This search aims to find the share of I replaced by H at which KI (rock salt) attains a Poisson's ratio of 0.1958, to within 0.0060, using PET-OMAD-S calculations in UPET 0.3.1. Because the runs could be performed only at 0, 25, 75 and 100 %, the search for the wanted value is restricted to these settings.

At 75 %, the initial run gives 0.2437. Since the value is too high and one point gives no direction, we try 100 % next, which yields 0.1951. This meets the target of 0.1958 within the tolerance, and the search stops. An interpolation between the runs places an exact value of 0.1958 at roughly 99.6 %.